Finding the biaxial strain in the (100) plane that gives Ir3RuO8 (Immm) a chosen volume per atom

Using r2SCAN in VASP 6.6.1, we search for the biaxial strain in the (100) plane at which the volume per atom of Ir3RuO8 (Immm) comes to 10.52 Å³, allowing a deviation of 0.02 Å³. We can run the calculation only at -3, -2, -1 and 0 %.

The first run, at 0 %, gives 10.68 Å³. The value so far is too high. Since stretching a crystal usually gives it more volume, the next run moves to -2 %, which gives 10.38 Å³. The last two runs, joined by a straight line, point to roughly -1.1 %. We choose -1 %, the nearest available setting, and find 10.53 Å³. This lies within the tolerance, and the search ends after three runs.